Which pressure gives HfSn2S6 (C2/m) a lattice parameter b of 3.593 Å? We accept results within 0.003 Å. The calculations use UPET 0.3.1 with PET-OMat-S+D3(BJ). The choice is limited to 0, 1.5, 3, 4.5 and 6 GPa. A run at a setting in between is not possible.

The first run, at 0 GPa, gives 3.643 Å.
With the value too high, and knowing that pressure usually shortens the lattice parameters, we choose 1.5 GPa. This run gives 3.625 Å.
A straight line through the last two runs reaches the target at about 4.2 GPa. The nearest available setting is 4.5 GPa. It gives 3.595 Å.
This is close enough to 3.593 Å. The search ends after three runs.

Each run is shown below, in the order in which it was made.

| pressure (GPa) | b (Å) |
|---|---|
| 0 | 3.643 |
| 1.5 | 3.625 |
| 4.5 | 3.595 |